The aim is to find, among 10 crystals that contain antimony, one with a minimum direct gap of 0.703 eV (tolerance 0.030 eV). Each candidate is calculated in turn with sX-LDA in VASP 6.6.1. All crystal structures had been relaxed with r2SCAN before these calculations.

The known mean atomic mass of each candidate:

<table>
<tr><th>candidate</th><th>structure</th><th>mean atomic mass (u)</th></tr>
<tr><td>Ga3SbAsP</td><td>Imm2</td><td>72.80</td></tr>
<tr><td>AlB2SbP2</td><td>P3m1</td><td>38.72</td></tr>
<tr><td>Ba2AgSb</td><td>Heusler</td><td>126.07</td></tr>
<tr><td>AlGa2In2Sb5</td><td>I-4m2</td><td>100.49</td></tr>
<tr><td>GaSb</td><td>zinc blende</td><td>95.74</td></tr>
<tr><td>NaLi2LaSb2</td><td>P-3m1</td><td>69.88</td></tr>
<tr><td>GaB2SbP2</td><td>P3m1</td><td>45.84</td></tr>
<tr><td>BeSnSb2</td><td>I-42d</td><td>92.81</td></tr>
<tr><td>B3SbAsP</td><td>Imm2</td><td>43.35</td></tr>
<tr><td>Al3SbAsP</td><td>Imm2</td><td>51.43</td></tr>
</table>

For crystals that contain antimony, earlier results mostly pair a higher mean atomic mass with a smaller minimum direct gap, and this guides the search. The search begins with Al3SbAsP, at 1.458 eV. Since the value is too high, we pick Ba2AgSb with its higher mean atomic mass (126.07 u) and obtain 0.718 eV. That matches 0.703 eV within tolerance, and this crystal is the one looked for, found after two runs.